The question for HgS (zinc blende) is which isotropic strain gives a volume per atom of 31.38 Å³ within 0.10 Å³. Runs with PBE in the unnamed code settle it. The setting can take the values 0, +4.39, +4.97 and +5.35 %, and runs at intermediate settings are not possible.

A first run at 0 % yields 26.89 Å³.

The value so far is too low. Since a stretched lattice has more volume per atom, the next run moves to +4.97 %. It gives 31.10 Å³.

From the last two runs, a linear estimate gives +5.30 %. At +5.35 %, the closest available setting, the result is 31.44 Å³.

This is within the tolerance, so the search stops here.